For GeSnSb4Te8 (single layer), we want to find the biaxial strain in its plane at which the film height comes to 10.50 Å, within 0.05 Å. We answer this with calculations using MACE-MPA-0 in MACE. We cannot choose any setting we like here. The only ones we can run are 0, +1, +2 and +4 %.

The first run, at 0 %, gives 10.88 Å. A value that is too high at an extreme setting narrows the search a good deal: only the settings on one side are left. Following this, we move on to +1 %. The calculation gives 10.75 Å.

If we draw a straight line through the last two results, it meets the target at roughly +2.9 %. We take the closest available setting, +2 %, and get 10.62 Å. We moved in the right direction, but not far enough. So we go on to +4 % and get 10.36 Å. The search ends without a matching setting. The target of 10.50 Å lies between the results for +2 % and +4 %, which are neighbouring settings, but neither result is within the tolerance. The closer of the two is +2 %, with 10.62 Å. A straight line between the two results would reach the target at about +2.9 %.